The task is to find which of 12 crystals of three elements has a volume per atom of 22.032 Å³, within 0.600 Å³. The volume per atom is calculated for one candidate at a time with r2SCAN in the unnamed code.

For each candidate, the mean atomic mass is known in advance. The values are as follows.

| candidate | mean atomic mass (u) |
|---|---|
| ZrMoO5 (Pm) | 38.2 |
| La3Pt3Bi4 (I-43d) | 183.8 |
| CuWO4 (P2/c) | 51.9 |
| Fe4Co3Ni (I4/mmm) | 57.4 |
| Si3Ge4Sn (I2_12_12_1) | 61.7 |
| CoAuSn8 (C222) | 120.6 |
| AlIn2As3 (Imm2) | 80.2 |
| YB2C2 (P4/mbm) | 26.9 |
| GaInP2 (Pmn2_1) | 61.6 |
| MoSiC2 (Ima2) | 37.0 |
| In3Ru2Pb (Pmna) | 125.6 |
| Zn2AgAu (Heusler) | 108.9 |

Earlier results show that for crystals of three elements the volume per atom is mostly larger when the mean atomic mass is higher. The choice of candidates follows this trend.

For the first candidate, ZrMoO5, the volume per atom comes out as 13.573 Å³.

Since the value falls short of the target, the search moves to a higher mean atomic mass and takes Zn2AgAu (108.9 u). Its result is 15.499 Å³.

This is below the target, so a crystal with a higher mean atomic mass is taken next: La3Pt3Bi4, with a mean atomic mass of 183.8 u. It gives 26.753 Å³.

The result is too high. The next candidate therefore has a lower mean atomic mass: In3Ru2Pb, at 125.6 u, which gives 21.651 Å³.

This lies within the tolerance, which identifies this crystal as the one sought.